# Ag (C2/m): the biaxial strain in the (001) plane that gives the wanted Fermi velocity

For Ag (C2/m), the biaxial strain in the (001) plane giving a Fermi velocity of 13.86 ×10⁵ m/s (within 0.01 ×10⁵ m/s) is determined by a series of PBE runs in Quantum ESPRESSO 7.5. No settings other than -2.4, -1.2, 0, +1.2 and +2.4 % were considered in the runs.

A first run at -1.2 % gives 13.96 ×10⁵ m/s. The value exceeds the target, but the direction of change cannot be told from a single run. A further run at -2.4 % gives 14.01 ×10⁵ m/s.

Linear estimation from the last two results gives about +1.2 %. At +1.2 %, the nearest setting available, 13.88 ×10⁵ m/s is obtained. The last step went the right way but not far enough, so +2.4 %, further on, is tried next. It gives 13.86 ×10⁵ m/s. This is within the tolerance, and the search is ended.